# Searching crystals that contain phosphorus for a given estimated Vickers hardness

Here is the search for an estimated Vickers hardness of 4.8 GPa, within 0.1 GPa, among 9 crystals that contain phosphorus. Each candidate was calculated in turn with r2SCAN in the unnamed code.

I have listed the bulk modulus for every candidate below, as known from earlier calculations.

```
candidate     structure  bulk modulus (GPa)
GaInAsP            Pmm2               70.03
In6Sb3As2P         P3m1               50.36
Ga4SbAs2P          P3m1               67.89
AlInP2               Cm               78.96
GaIn2As2P          P3m1               63.94
Al2B4Sb2As3P         Cm               99.51
In2AsP            P-4m2               62.99
AlIn2AsP2          P3m1               70.30
In5AsP3N           Imm2               74.65
```

To choose, I relied on what earlier results show for crystals that contain phosphorus: where the bulk modulus is higher, the estimated Vickers hardness is mostly higher too.

Ga4SbAs2P came first and gave 6.5 GPa. Too high, so I picked In2AsP, whose bulk modulus of 62.99 GPa is lower. Its result was 4.8 GPa. This one fits, and the search ended after two runs.